The aim is a volume per atom of 14.34 Å³ for AlCu (P-1), within 0.02 Å³, and the biaxial strain in the (010) plane needed for it is determined by calculation (PET-OMat-S, UPET 0.3.1). Runs are possible at 0, +0.8, +1.6 and +2.4 % and at no other settings.

A first run was made at 0 %, giving 13.97 Å³. The result so far is too low. Given that stretching a crystal usually gives it more volume, the appropriate next setting is +1.6 %, and the value obtained with it is 14.21 Å³.

A straight line through the last two runs reaches the target at about +2.47 %. The nearest available setting, +2.4 %, was run next and gave 14.34 Å³. The tolerance is met, so the search is ended here.